# Screening crystals that contain germanium for a target minimum direct gap

This search covers 11 crystals that contain germanium, and the aim is a minimum direct gap of 3.651 eV within 0.080 eV. Candidates are calculated one by one with MS2 in GPAW. Relaxation of the crystal structures had been done beforehand with rev-vdW-DF2.

The table below lists the mean atomic mass, already known, for each candidate.

<table>
<tr><th>candidate</th><th>structure</th><th>mean atomic mass (u)</th></tr>
<tr><td>MgGeSn2O4</td><td>Cm</td><td>49.8</td></tr>
<tr><td>MgSi2GeO6</td><td>R3</td><td>24.9</td></tr>
<tr><td>GeBi2Sb2Te7</td><td>P-3m1</td><td>135.6</td></tr>
<tr><td>ScGe2SbS5</td><td>P3m1</td><td>52.5</td></tr>
<tr><td>GeS</td><td>R3m</td><td>52.3</td></tr>
<tr><td>Ge5O6</td><td>P2_1/c</td><td>41.7</td></tr>
<tr><td>Sc2Ge2Te5</td><td>P-3m1</td><td>97.0</td></tr>
<tr><td>Ge2Sb2S5</td><td>P-3m1</td><td>61.0</td></tr>
<tr><td>GeSnO2</td><td>Cmc2_1</td><td>55.8</td></tr>
<tr><td>Ge4TeSeS2</td><td>Pm</td><td>70.2</td></tr>
<tr><td>GeSnSb4Te8</td><td>P2/m</td><td>121.4</td></tr>
</table>

Among crystals that contain germanium, a higher mean atomic mass has mostly gone with a smaller minimum direct gap in earlier results. The choice of candidates follows this trend. Starting with Sc2Ge2Te5, the calculation gives 0.753 eV. With the result too low, MgSi2GeO6 is chosen for its lower mean atomic mass of 24.9 u. It yields 3.696 eV. Thus the crystal being looked for is found after two runs.